### Which of the crystals of four elements has the wanted effective electron mass

The task is to pick from 12 crystals of four elements the one whose effective electron mass is 0.57 mₑ, to within 0.03 mₑ. Each candidate in turn is calculated with PBE, using the unnamed plane-wave code.

The table below shows the minimum direct gap of each candidate, as found in earlier calculations.

```
candidate    structure  minimum direct gap (eV)
Cs2SnI3Br3        Fmm2                      0.6
Sr3Nb2CdO9       P-3m1                      3.1
Sc2TaNbO8         Cmmm                      2.3
K2TaSbO6        P4/mmm                      1.1
HfZn2SnO6           R3                      2.5
Hg4GeSnSe8          C2                      0.3
MgNb2Pb3O9       P-3m1                      2.6
Li2TaNbO6          R-3                      3.0
ScAlB2N4         P-42m                      2.7
Y2Sc3GaN6         C2/m                      1.4
Mg3CdHgSe5        Imm2                      1.1
Mg2Pb2TeSe3       P3m1                      1.8
```

Among crystals of four elements, those with a larger minimum direct gap mostly have a larger effective electron mass, according to earlier results. The search follows this.

The first candidate is Li2TaNbO6. Its effective electron mass comes out as 0.63 mₑ. That is too high. So we take a crystal with a smaller minimum direct gap: ScAlB2N4, at 2.7 eV. It gives 0.55 mₑ. So this crystal is the one. The search took two runs.